### Finding the share of Cd replaced by Mg that gives Cd4HgSe4S (R3m) a chosen lattice parameter b

This example asks at which share of Cd replaced by Mg the lattice parameter b of Cd4HgSe4S (R3m) equals 4.194 Å, to within 0.004 Å. We answer it by calculations in UPET 0.3.1 with PET-OMAD-S. Calculations are available only at the following settings: 0, 37.5, 50, 75 and 100 %.

The first run, at 37.5 %, gives 4.248 Å.

This is too high, and a single run does not show which way to go. So a second run is made at 50 %. It gives 4.238 Å.

The direction was right, but the step was too small. A run further on, at 75 %, gives 4.218 Å.

The change was in the right direction but not large enough. So we move further, to 100 %, which gives 4.191 Å.

This lies close enough to the target, and we stop here.

Interpolated between the runs, the value would equal 4.194 Å at about 97.2 %.